Looking for the biaxial strain in its plane that puts the band gap of ZrTi2SnS8 (single layer) at 0.375 eV to within 0.010 eV, using PBEsol+SOC calculations in GPAW 26.7.0. Structures come from an earlier relaxation with PBEsol. The available settings are limited to 0, +1, +2 and +4 %, and the answer must be sought among these.

Run 1 at 0 % gives 0.300 eV. First run was at the edge of the available settings, and the value fell short. That leaves only settings on one side to try. Running +2 % next: 0.447 eV.

The linear estimate says about +1.0 %. We ran the nearest available setting, +1 %, and got 0.373 eV. That matches 0.375 eV within the tolerance. Search finished.